The density of Mo (bcc) depends on the pressure. We seek the setting that gives 10.81 g/cm³, within 0.04 g/cm³, using calculations with PBE in GPAW. Runs may be carried out at 0, 5, 10 and 20 GPa, and at no other settings.

The first run, at 0 GPa, gives 10.11 g/cm³. We know from physics that pressure raises the density. With the present value too low, the appropriate next setting is 5 GPa, and the calculation there gives 10.30 g/cm³. Drawing a straight line through the two most recent points, we expect the target at roughly 18.4 GPa. The closest setting we can use is 20 GPa. It gives 10.81 g/cm³. The result therefore meets the target within the tolerance. In total, three runs were needed.

We now collect the runs described above in a single table, keeping the order in which they were made.

| pressure (GPa) | density (g/cm³) |
|---|---|
| 0 | 10.11 |
| 5 | 10.30 |
| 20 | 10.81 |